Screening crystals of space group Fm-3m that contain oxygen for a chosen shear modulus

We are looking for a shear modulus of 57 GPa, within 3 GPa, among 14 crystals of space group Fm-3m that contain oxygen. The shear modulus is calculated for one crystal at a time, with MACE-MPA-0 in MACE.

For each candidate, the formation energy is known from earlier calculations and is shown in the table.

| candidate | formation energy (eV/atom) |
|---|---|
| BaNb2PbO6 | -2.48 |
| SrCaNb2O6 | -2.86 |
| Sr2TiNbO6 | -3.12 |
| Ca6SiCO2 | -1.12 |
| SrNb2PbO6 | -2.49 |
| Rb2TaNbO6 | -2.61 |
| Sr2HfSiO6 | -3.27 |
| Sr2ZrSnO6 | -2.87 |
| La2ScAlO6 | -3.50 |
| ZrNbPb2O6 | -2.31 |
| Ba2ZrNbO6 | -3.13 |
| YScAl2O6 | -3.17 |
| Ba2TlRuO6 | -1.78 |
| Ca2HfGeO6 | -2.91 |

To choose the next candidate, we use a trend from earlier results for crystals of space group Fm-3m that contain oxygen: where the formation energy is higher, the shear modulus is mostly lower. As a first try we take Sr2ZrSnO6. The calculated shear modulus is 86 GPa. That's above the target. Next is ZrNbPb2O6, whose formation energy is higher at -2.31 eV/atom, and it gives 44 GPa. Using a linear estimate through the last two points, we aim for a formation energy of about -2.48 eV/atom. That leads us to BaNb2PbO6, with -2.48 eV/atom, and the result is 56 GPa. That is close enough. BaNb2PbO6 gives 56 GPa, and the target of 57 GPa is met after three runs.